### Screening crystals that contain tin for a given lattice thermal conductivity at 300 K

Which of 11 crystals that contain tin has a lattice thermal conductivity at 300 K of 63.43 W/(m K), within 0.70 W/(m K)? The lattice thermal conductivity at 300 K is calculated with PBEsol in VASP 6.6.1, one candidate at a time. The table lists the Debye temperature for each candidate, taken from earlier calculations.

| candidate | structure | elastic Debye temperature (K) |
|---|---|---|
| SnS2 | Fd-3m | 288.19 |
| HfNiSn | half-Heusler | 351.08 |
| ZrPdSn | half-Heusler | 327.74 |
| SnO2 | I4_1/amd | 401.46 |
| TiSnC2 | P-4m2 | 427.24 |
| CdAg2SnTe4 | I-42m | 155.03 |
| CaSnB2O6 | R-3 | 568.73 |
| HfPdSn | half-Heusler | 294.83 |
| Sr6SnO8 | Fm-3m | 423.81 |
| KSnSb | P6_3mc | 176.81 |
| TiPtSn | half-Heusler | 301.37 |

The choice rests on earlier results for crystals that contain tin, in which a higher Debye temperature mostly comes with a higher lattice thermal conductivity at 300 K.

KSnSb comes first. Its lattice thermal conductivity at 300 K is 1.89 W/(m K). That lies below the target. Choosing a higher Debye temperature leads to TiSnC2, at 427.24 K, which gives 63.79 W/(m K). This crystal is the one that was looked for, so the search ends here.